### Screening crystals of space group Pm for a target mean nearest-neighbour distance

Among 15 crystals of space group Pm, one with a mean nearest-neighbour distance of 2.6457 Å, within 0.0300 Å, was sought. Candidates were calculated one after another with PET-OMAD-S, using UPET 0.3.1. The candidates are listed below with their known mean atomic mass.

```
candidate,mean atomic mass (u)
Ge5Sn3,90
ZrTi2MoSi4,49
ZrNb2IrSi4,73
Al4Ga4SbAs7,65
AlGa4In3P8,56
ZrSi2N4,29
Al3In3Sb5N,87
InCu3Ag2Sn2,95
Pb4TeSeS2,137
ZnGa2SnN4,47
AgAu3Hg4Te4I4,157
Si4Ge6SnPb,73
Al2GaBP2N2,28
Ga5InSb2As4,84
CoPtSiGe,89
```

In earlier results for crystals of space group Pm, those with a higher mean atomic mass tended to have a larger mean nearest-neighbour distance. Candidates were chosen with this in mind.

The calculation for Si4Ge6SnPb, the starting candidate, gave 2.4257 Å.

To raise the value, InCu3Ag2Sn2 was calculated next, its mean atomic mass being 95 u and thus higher. The result was 2.6406 Å.

The search ended here, since this was the crystal that had been sought.